Which biaxial strain in the (001) plane gives the target mean nearest-neighbour distance for NaBr (rock salt)

The question was at which biaxial strain in the (001) plane the mean nearest-neighbour distance of NaBr (rock salt) reached 2.89 Å, within 0.01 Å. I answered it with calculations using PBEsol in Quantum ESPRESSO 7.5. The set of settings open to calculation was -3.6, -2.4, -1.2 and 0 %, and nothing else.

Starting at 0 %, I got 2.97 Å. With the result too high, I used the fact that stretching a crystal usually moves its atoms apart to pick the side of the next step. −2.4 % gave 2.90 Å. That matched the target of 2.89 Å within the tolerance, so I stopped.